For Pb (bcc), the question is at which share of Pb replaced by Ag the lattice parameter a reaches 3.6986 Å, within 0.0400 Å. Calculations with r2SCAN in VASP 6.6.1 answer it one run at a time. Only the following settings can be computed: 0, 25, 50, 75 and 100 %.

A first calculation at 50 % yields 3.6266 Å. This falls short of the target. One result alone cannot tell us the direction to go, so we try 0 % next and get 3.9661 Å. The target is now enclosed by the results at 0 % and 50 %. The next step is 25 %, between them, which yields 3.8181 Å. The search ends without a match. Between 25 % and 50 %, which sit next to each other among the available settings, the result passes through 3.6986 Å, but neither run lands close enough. Of the two, 50 % comes nearest, at 3.6266 Å. Interpolating in a straight line suggests the target would be reached at about 41 %.